### Going through films with (001) faces to match an electron affinity

Which of 10 films with (001) faces has an electron affinity of 4.591 eV, within 0.090 eV? To find out, we run PBE calculations in CP2K, one candidate per run. So we start from what earlier calculations give for the band gap of each candidate:

| candidate | crystal structure | film | band gap (eV) |
|---|---|---|---|
| AlN(001) | rock salt | 8.1 Å | 3.559 |
| ZnO(001) | rock salt | 13.0 Å | 0.661 |
| LaTaO4(001) | C2/m | 14.2 Å | 3.405 |
| Si3Ge(001) | P2/m | 13.5 Å, H-capped | 0.836 |
| SiGe2Sn(001) | C2/m | 21.3 Å, H-capped | 0.234 |
| PtSnSe(001) | P2_13 | 12.7 Å | 0.424 |
| Sc2AlN3(001) | Immm | 13.9 Å | 0.692 |
| CaMoO4(001) | – | 8 Å, O at the surface | 3.291 |
| Mg4ZnO5(001) | Immm | 7.5 Å | 1.365 |
| LaNbO4(001) | I4_1/a | 5.9 Å | 4.199 |

Going by earlier results for films with (001) faces, those whose band gap is larger mostly have an electron affinity that is smaller. That steers the next pick. First up is LaTaO4(001), at 2.466 eV. This undershoots. The search turns to PtSnSe(001), whose band gap is smaller at 0.424 eV. The result is 4.640 eV. So this is the crystal we were looking for.